The biaxial strain in the (001) plane is to be found at which CaGaN (P4/nmm) has a strain normal to the plane of 0.340 %, within 0.060 %. Calculations are done with PBEsol in VASP 6.6.1. Runs can be performed at the following settings only: -1.6, -0.8, +0.8 and +1.6 %.

First, +0.8 % is tried, giving -0.291 %. The value so far is too low. Since a crystal that is stretched in a plane usually gets thinner across it, -1.6 % was run next. It gave 0.627 %. A linear estimate from the last two runs puts the target near -0.85 %. The closest setting available is -0.8 %, which gives 0.304 %. This is close enough to the target. The search was completed in three runs.